The task was to determine at which biaxial strain in the (0001) plane AlGa3O6 (R3) has a band gap of 2.66 eV to within 0.05 eV. I answered it with PBE runs in CP2K 2026.2. In this setup, runs are possible only at -3, -1.5, 0, +1.5 and +3 %.

Starting point: -1.5 %, result 3.15 eV.

With the value too high and only one run done, I chose +1.5 % as a probe. It gave 2.68 eV.

The result lies within the tolerance of the target, so no further runs are needed.